## Screening crystals of four elements by mean nearest-neighbour distance

Calculations with LDA in the unnamed code are run on one candidate at a time to find which of 11 crystals of four elements has a mean nearest-neighbour distance of 1.96 Å, within 0.02 Å.

Before any calculation of the target property, the mean atomic mass of every candidate was already available, as listed below.

| candidate | structure | mean atomic mass (u) |
|---|---|---|
| FeCoPd2B4 | Pm | 46.4 |
| MgZn3Cd2Se6 | P31m | 76.6 |
| SrSc2TiO6 | R32 | 32.1 |
| InNi4Sn2Sb | I4/mmm | 88.6 |
| Mg3Pb5Te6Se2 | Cm | 127.0 |
| Zn8SiGe2Sn | I4/mmm | 67.9 |
| Ag2GePbO4 | P-3m1 | 69.9 |
| Ti2Sn2Pb3C3 | R3m | 99.1 |
| PdPtSiGe | Cm | 100.6 |
| La2MnFeO6 | Fm-3m | 48.5 |
| Sr3Fe2CuO6 | P4/mmm | 44.5 |

Earlier results for crystals of four elements show that those with a higher mean atomic mass mostly have a larger mean nearest-neighbour distance, and this guided the choice of candidates.

The search begins with Sr3Fe2CuO6, and the calculation gives 2.05 Å. To bring the value down, the search turns to SrSc2TiO6, which has a lower mean atomic mass of 32.1 u. Its result is 1.94 Å. This crystal is the one that was looked for, and the search stopped here.